### Screening crystals that contain arsenic for a target minimum direct gap

Runs with r2SCAN+rVV10 in VASP 6.6.1 are made on 14 crystals that contain arsenic, one candidate at a time, to find one with a minimum direct gap of 1.21 eV to within 0.08 eV. Values of volume per atom already calculated for the candidates:

```
candidate,volume per atom (Å³)
LiCdAs (half-Heusler),20.457
BAsN2 (R3m),12.214
Ga2AsP (Pmn2_1),21.270
HgAs2O6 (P-31m),11.439
Al2GaAs3 (Imm2),22.677
BAs (wurtzite),13.636
In4AsP3 (Amm2),26.123
InAgAsCl (P3m1),27.598
As4Te3S3 (Cm),25.330
Ca3BiAs (Pm-3m),33.091
In4SbAsP2 (Pmm2),28.289
AlAs (wurtzite),22.743
Al2GaAs3 (P3m1),22.686
BAs (P-6m2),18.568
```

Earlier results for crystals that contain arsenic show that those with a larger volume per atom mostly have a smaller minimum direct gap, which guides the choice here.

1. The calculation for In4SbAsP2, the first candidate, gives 0.25 eV.
2. Since that is too low, LiCdAs is run next for its smaller volume per atom (20.457 Å³). It gives 0.43 eV.
3. As the result is below the target, the next candidate should have a smaller volume per atom. BAs (wurtzite), at 13.636 Å³, comes out at 2.44 eV.
4. A straight line through the last two results puts the target at a volume per atom of about 17.810 Å³. Of those left, BAs (P-6m2) (18.568 Å³) is nearest, and it gives 0.88 eV.

Left the search there after four runs. On present results and the search rule, the wanted volume per atom lies between 13.636 Å³ and 18.568 Å³, but no candidate left untried comes within those bounds. The nearest miss was BAs (P-6m2) at 0.88 eV.